The aim here is to find the share of Zn replaced by Cd that gives Mg2Zn4Se5S (P3m1) a lattice parameter c of 21.0556 Å, within 0.0500 Å. I ran the calculations with PBE in VASP 6.6.1. Runs can be done at 0, 25, 50, 75 and 100 % and at no other setting.

I started at 50 %, which gave 20.6878 Å. The result lies below the target, but one run says nothing about the direction, so I added a run at 100 %. That gave 21.0313 Å. Since this lies within the tolerance, no further runs were needed. The search took two runs in total.